**Finding the thickness of a film with (100) faces that gives VO2 (rutile) a chosen work function**

For VO2 (rutile), the work function is to be brought to 5.639 eV within 0.004 eV by choosing the thickness of a film with (100) faces. Runs use PBE in SIESTA 5.4.2. No setting other than 4.6, 6.9, 9.2 and 11.5 Å can be run.

Starting at 6.9 Å, the value comes out at 5.630 eV. That is too low, and one run does not show which way to go. A second run at 11.5 Å gives 5.659 eV. The results at 6.9 Å and 11.5 Å bracket the target. At 9.2 Å, between them, the value is 5.639 eV. That is within the tolerance, so the search ends here.